Objective: find the biaxial strain in its plane at which the minimum direct gap of ZrHfS4 (single layer) reaches 1.665 eV within 0.030 eV. Each run is an MS2 calculation in GPAW 26.7.0. Atomic positions and cell parameters were taken from a preceding r2SCAN relaxation. Runs are available only at the following settings: 0, +1.5, +3 and +6 %.

The initial calculation at 0 % yields 1.567 eV.

The initial run, at the outermost available setting, gave a value that is too low. One side of the range is left. +1.5 % is tried next and yields 1.734 eV. The search ends without a setting that satisfies the tolerance. Adjacent settings 0 % and +1.5 % bracket the target of 1.665 eV, but both miss it by more than the tolerance. +1.5 % comes closest, with 1.734 eV. By linear interpolation, the target would be reached at about +0.9 %.